At what biaxial strain in the (0001) plane does the in-plane stress of BaHfAl6Ni4 (P6/mmm) reach -2.5 GPa, within 0.5 GPa? Calculations with SevenNet-0 in SevenNet 0.13.0 answer this. The available settings are -2.4, -1.2, +1.2 and +2.4 %. No others can be computed.

We start at +1.2 % and get 2.2 GPa. The value so far is too high. Since more stretching needs more tensile stress, the next setting is -1.2 %. It gives -2.6 GPa. This is within the tolerance. The search ends.